The aim of this numerical experiment is to find the strain along [001] under uniaxial stress at which the transverse strain of TiCr2S4 (C2/m) reaches 0.520 %, within 0.050 %, using PBEsol calculations in the unnamed code. The setup permits computations at -2, -1, +1 and +2 %, and no further settings are included in the series.

A first calculation at -1 % gives a value of 0.261 %. As the current result is too low and a crystal that is stretched in one direction usually shrinks across it, the search continues on the side this indicates, with -2 %. That run gives 0.531 %. With this value inside the tolerance, the search is complete after two runs.